The task is to find, among 14 crystals of space group C2, one with a density of 4.08 g/cm³, within 0.10 g/cm³. Candidates are calculated one after another with SevenNet-l3i5+D3(BJ) in SevenNet. The following table lists the candidates together with their known mean atomic mass.

```
candidate,mean atomic mass (u)
SiC3O8,16.01
GeC3O8,19.72
SnC3O8,23.56
Ti2GeO6,29.37
Ge2CO6,28.14
Sc2TaNbGe4O16,37.93
ScAlSi2O7,21.83
Li2Ga2SeS3,41.06
Al3In2As5,68.52
TeSe5,87.08
SrZrAl6O12,26.64
ZrSi2O6,27.04
In3As2P,87.55
Zr6TiGeO16,38.49
```

The choice is guided by earlier results for crystals of space group C2, in which a higher mean atomic mass mostly goes with a higher density.

We start with SiC3O8, which gives 3.00 g/cm³. The result lies below the target, so we pick Zr6TiGeO16, whose mean atomic mass of 38.49 u is higher. Its result is 5.70 g/cm³. We next take SnC3O8, whose mean atomic mass of 23.56 u is closest to the linear estimate of 25.00 u from the last two results. It gives 4.03 g/cm³. This crystal meets the target within the tolerance, and no further candidates need to be checked.